## Which biaxial strain in the (100) plane brings the mean nearest-neighbour distance of Cu4SiGeTe6 (Cm) to a set value

We look for the biaxial strain in the (100) plane that brings the mean nearest-neighbour distance of Cu4SiGeTe6 (Cm) to 2.5273 Å, allowing a deviation of 0.0010 Å. The runs are HSE06 calculations carried out in the unnamed code. Calculations are available only at -2.4, -1.6, -0.8 and 0 %, so the answer has to be chosen from among these settings.

We begin at 0 % and obtain 2.5517 Å. We know that stretching a crystal usually moves its atoms apart. With the value so far too high, this tells us to continue with −0.8 %, and that run yields 2.5436 Å. Drawing a straight line through the last two results, we expect the target near −2.41 %. We therefore run at −2.4 %, the closest available setting, and obtain 2.5268 Å. This meets the target of 2.5273 Å within the tolerance, which ends the search.